Finding the share of Ni replaced by Co that gives Ni4Si3Ge (Pm) a chosen bulk modulus

Calculations with PET-OMat-S in UPET are used to find out at which share of Ni replaced by Co the bulk modulus of Ni4Si3Ge (Pm) equals 166.8 GPa, within 0.9 GPa. Only the following settings are available for runs: 25, 50, 75 and 100 %.

The first run, at 100 %, gives 175.1 GPa. The result at the extreme setting exceeds the target, which leaves settings on a single side. Of these, 50 % is the next to run, and it returns 168.3 GPa. Not far enough yet. The next setting along the same direction is 25 %, and it gives 163.9 GPa. No setting meets the target of 166.8 GPa. Its value lies between the results for the neighbouring settings 25 % and 50 %, but both miss the tolerance. The nearer one is 50 %, which gives 168.3 GPa. Interpolating linearly between them, the target would be reached at about 41 %.